The aim is to find the strain along [001] under uniaxial stress at which WO3 (ReO3 type) has a volume per atom of 13.93 Å³, within 0.02 Å³. The volume per atom is calculated with PBEsol in Quantum ESPRESSO. The settings at which a run can be performed are -2, -1, 0, +1 and +2 %, and no intermediate values are available.

The first run, at -2 %, gives 13.56 Å³. So far the result is too low. It is known that stretching a crystal usually gives it more volume. The next setting is therefore -1 %, and it yields 13.68 Å³.

The last two runs define a straight line that meets the target at about +1.1 %. At +1 %, the nearest setting available, the result is 13.92 Å³. The result matches 13.93 Å³ within the tolerance. The search ends here.